### Finding a crystal with a chosen density among crystals of space group I-4m2 that contain oxygen

Candidates are calculated one after another until one has a density of 5.9 g/cm³, within 0.1 g/cm³. The pool holds 8 crystals of space group I-4m2 that contain oxygen. The method is r2SCAN+D3(BJ)-ATM in the unnamed code.

Already known for all candidates is the mean atomic mass. It appears in the table.

```
candidate  mean atomic mass (u)
ZrTiO4                     33.8
TiSnO4                     38.4
Li2MgZrO4                  24.2
SiGeSn2O8                  38.8
LaTaSi2O8                  42.0
TiSiO4                     23.3
TiGeO4                     30.7
Hf2SiSnO8                  52.6
```

For crystals of space group I-4m2 that contain oxygen, the mean atomic mass and the density tend to rise together. A higher mean atomic mass usually means a higher density. The search uses this pattern. The search starts with Hf2SiSnO8. The result is 7.4 g/cm³. The value is too high. The search moves to a lower mean atomic mass. For SiGeSn2O8, with 38.8 u, the result is 5.9 g/cm³. With this result the search is complete after two runs. This crystal is the answer.